# Density of Ti2CuW3 (C2) as a function of pressure

The pressure at which Ti2CuW3 (C2) attains a density of 13.107 g/cm³, within 0.040 g/cm³, is sought through calculations with PET-OMAD-S in UPET 0.3.1. Results are available solely for 0, 3, 6 and 12 GPa.

At 0 GPa the result is 12.890 g/cm³. It is known that pressure raises the density. As the value obtained so far is too low, 3 GPa is chosen next and yields 13.085 g/cm³. This is within the tolerance of the target, and the search ends.